Screening crystals of space group I-4m2 for a target minimum optical phonon frequency

Goal: find one of 10 crystals of space group I-4m2 with a minimum optical phonon frequency of 116.5 cm⁻¹, within 4.0 cm⁻¹. Candidates are calculated one by one with MACE-MPA-0 in MACE. Earlier calculations provide the bulk modulus for all candidates, as listed here.

```
candidate   bulk modulus (GPa)
HfGeO4                  167.99
In5Sb2As3                46.40
LuCoCuP2                148.10
ErCoCuB2                155.26
In2CuBiSe2               45.47
NbSi2BiO8               175.85
Ga2BSbAs2                64.32
HfSi2SnO8               205.19
Zr2TiSiO8               194.26
Ga2AgAsSe2               51.35
```

For crystals of space group I-4m2, earlier results link the two properties. Those with a higher bulk modulus mostly have a higher minimum optical phonon frequency. The next candidate is chosen on this basis.

First candidate: HfGeO4. Result: 126.7 cm⁻¹.

Too high. We pick a candidate with a lower bulk modulus, ErCoCuB2 (155.26 GPa). The result is 117.5 cm⁻¹.

This crystal is the match. The search took two runs.